Selection of a crystal with a chosen minimum optical phonon frequency from crystals of space group Cm

Candidates from a set of 12 crystals of space group Cm are calculated in turn, with MACE-MPA-0+D3(BJ) in MACE, until one has a minimum optical phonon frequency within 2 cm⁻¹ of 57 cm⁻¹.

Earlier calculations provide the following mean nearest-neighbour distance for the candidates.

```
candidate    mean nearest-neighbour distance (Å)
MgSn5O6                                     2.13
BiSb3Te3Se3                                 2.95
Hf2TiVO8                                    1.90
Mo3Se2S4                                    2.43
AlIn7N8                                     2.08
W4MoS10                                     2.41
MgZn4CdO6                                   1.99
WMo2Se3S3                                   2.45
Ga2TeSe                                     2.49
InSb3Te3Se3                                 2.86
LuAlGa2O6                                   1.87
Ga5In3TeSe7                                 2.52
```

Among crystals of space group Cm, a larger mean nearest-neighbour distance has mostly gone with a lower minimum optical phonon frequency in earlier results. The choice of candidates follows this.

The first candidate is LuAlGa2O6. Its minimum optical phonon frequency comes out as 93 cm⁻¹. Since the value is too high, the search moves to a larger mean nearest-neighbour distance. W4MoS10, with 2.41 Å, gives 52 cm⁻¹. A value below the target calls for a smaller mean nearest-neighbour distance. The choice is MgSn5O6, whose mean nearest-neighbour distance is 2.13 Å, and its result is 45 cm⁻¹. The value for MgSn5O6 went against the rule of thumb, away from the target. This shows that the mean nearest-neighbour distance does not account for everything. The search carries on. To raise the value, a candidate with a smaller mean nearest-neighbour distance is taken: MgZn4CdO6, at 1.99 Å. The result is 56 cm⁻¹. The target was 57 cm⁻¹. This crystal meets it within the tolerance, so the search stops here.